For Si6Ge3Sn7 (Pm), the question is which biaxial strain in the (010) plane gives a density of 4.867 g/cm³, to within 0.010 g/cm³. It is answered with PBEsol calculations in VASP. No settings other than -1.5, 0, +1.5 and +3 % are available for calculation.

Starting at 0 % gives 4.785 g/cm³.

With the result too low and given that stretching a crystal usually lowers its density, the search moves to −1.5 %: 4.870 g/cm³. The run at −1.5 % gives 4.870 g/cm³, which meets the target of 4.867 g/cm³.